The aim here is to find the strain along [111] under uniaxial stress that gives BeTe (zinc blende) a mean nearest-neighbour distance of 2.4391 Å, within 0.0020 Å. I ran the calculations with PW91 in VASP. The settings are limited to -2, -1, 0, +1 and +2 %, so any run has to use one of them.

My first run was at 0 %. It gave 2.4554 Å.

The current value is too high. Stretching a crystal usually moves its atoms apart, so I chose -1 % as the next setting. It gave 2.4401 Å. Since this lies within the tolerance, no further runs were needed. The search took two runs in total.